Which of 10 crystals of the Cu3Au type that contain silver has a density of states near the Fermi level of 0.29 states/eV per atom, within 0.02 states/eV per atom? To find out, the density of states near the Fermi level is calculated with r2SCAN in GPAW 26.7.0, one candidate at a time.

What earlier calculations tell us about the volume per atom of the candidates is summarised in this table.

| candidate | volume per atom (Å³) |
|---|---|
| InAg3 | 18.4 |
| Al3Ag | 16.5 |
| AgW3 | 16.0 |
| AgAu3 | 17.7 |
| MgAg3 | 17.5 |
| Ag3Au | 17.4 |
| MnAg3 | 17.2 |
| V3Ag | 14.4 |
| Ag3Pt | 16.7 |
| AgPt3 | 15.7 |

For crystals of the Cu3Au type that contain silver, previous calculations show that those with a larger volume per atom usually have a lower density of states near the Fermi level, and the search makes use of this trend.

For MnAg3, the first crystal tried, the result is 0.38 states/eV per atom. That is too high, so the next candidate should have a larger volume per atom: MgAg3, with 17.5 Å³. It gives 0.28 states/eV per atom. That is within the tolerance, so this crystal is the one the search was looking for, found after two runs.